**Crystals of four elements: selection of a crystal with a given effective hole mass**

Among 9 crystals of four elements, a crystal with an effective hole mass of 0.402 mₑ ± 0.040 mₑ is sought. Candidates are calculated one after another using VASP at the HSE06 level. The following values of minimum direct gap were taken from earlier calculations on the candidates.

```
candidate   structure  minimum direct gap (eV)
LiInCd2Se4      I-42m                    2.098
Al6SbAs4P        P3m1                    1.264
Li8GeSnO8        Amm2                    5.118
ScAlGa2O6        C2/m                    3.618
Ba4BiPO          I4mm                    1.149
AlGaCu2Te4         Pc                    1.522
In4SeC2S          I-4                    1.307
SrAlGaS4       P4/nbm                    4.100
Ba3Zr2TiO9      P-3m1                    4.321
```

The choice of candidates is guided by earlier results for crystals of four elements, in which a larger minimum direct gap mostly goes with a larger effective hole mass. Ba4BiPO was calculated first and yielded 0.314 mₑ. As the last result is too low, In4SeC2S, with a larger minimum direct gap (1.307 eV), was calculated next and gave 0.223 mₑ. Against the expected trend, In4SeC2S moved the value further from the target. Factors other than the minimum direct gap therefore play a part, and the search goes on. To bring the value up, the next pick had a larger minimum direct gap. It was LiInCd2Se4, whose minimum direct gap was 2.098 eV, and the result was 0.384 mₑ. The result lies within the tolerance, and the crystal is taken as the one that was looked for.